## Which biaxial strain in the (0001) plane gives TiTaNb2Co8 (R3m) the wanted volume per atom

Here I determine the biaxial strain in the (0001) plane at which TiTaNb2Co8 (R3m) reaches a volume per atom of 12.30 Å³, within 0.05 Å³, by calculation with PBEsol in VASP. Only the following settings can be computed: -3, -1.5, 0, +1.5 and +3 %.

The first run, at 0 %, gives 12.05 Å³. The result is too low. I know that stretching a crystal usually gives it more volume, so the next setting is +3 %. It gives 12.54 Å³. A straight line through the last two runs reaches the target at about +1.5 %. The nearest available setting is +1.5 %, which gives 12.30 Å³. This satisfies the tolerance, so no further run is needed.